At which biaxial strain in the (10-10) plane does the band gap of HgSe (P3_121) come to 0.645 eV, within 0.009 eV? This is determined with PBEsol in PySCF. Calculations are available only at 0, +1.5, +3 and +4.5 %.

A first run at +4.5 % gives 0.674 eV. The first run, at the limit of the available settings, gave too high a value. Only the settings on one side are left, and +1.5 % is tried next: 0.590 eV. From a straight line through the last two results, the target lies at about +3.5 %. We run at +3 %, the nearest setting available, and obtain 0.628 eV. No setting meets the tolerance. The target 0.645 eV lies between the results for the neighbouring settings +3 % and +4.5 %, and neither is close enough. The closest is +3 %, with 0.628 eV. Linear interpolation reaches the target at about +3.6 %.